Out of 12 crystals that contain germanium, one with an effective electron mass of 0.33 mₑ is sought, within 0.02 mₑ. Each candidate is calculated in turn with LDA in CP2K 2026.2. Relaxation of the structures was done earlier, using PBE. Previous calculations provide the band gap for all candidates:

| candidate | band gap (eV) |
|---|---|
| Mg4Ti2SiGeO12 (R3) | 3.16 |
| Mg2SiGeN4 (Pc) | 3.23 |
| GeO2 (Cc) | 3.20 |
| Si4GeC5 (R3m) | 1.64 |
| Si3Ge3N8 (Cc) | 3.39 |
| Si3GeSn4O16 (Imm2) | 1.26 |
| Si2GeN4 (Cc) | 3.31 |
| Ge2SnN4 (R3m) | 0.83 |
| Si3GeSn2N8 (Pm) | 1.93 |
| Cd2GeSnO6 (R3) | 0.86 |
| SiGeO4 (Cc) | 4.35 |
| In4SiGe3O14 (R-3m) | 0.94 |

Previous results for crystals that contain germanium suggest a link: a larger band gap mostly comes with a larger effective electron mass. The choice of candidates follows this. The first calculation, for In4SiGe3O14, gives 0.18 mₑ. The result is below the target. A crystal with a larger band gap is next, Si4GeC5 at 1.64 eV, and it gives 0.32 mₑ. That settles it: this is the crystal that was looked for.